# Target density of Mg2Cd2SeS3 (Cmmm) by varying the biaxial strain in the (010) plane

Using VASP and PBE, we sought the biaxial strain in the (010) plane at which the density of Mg2Cd2SeS3 (Cmmm) comes to 4.730 g/cm³, with a tolerance of 0.010 g/cm³. The calculations are limited to -2, -1, 0, +1 and +2 %.

Starting at 0 %, we obtain 4.609 g/cm³. The current value is too low. Stretching a crystal usually lowers its density, so −2 % is the next choice, and it gives 4.726 g/cm³. That matches 4.730 g/cm³ within tolerance, so the search stops here, after two runs.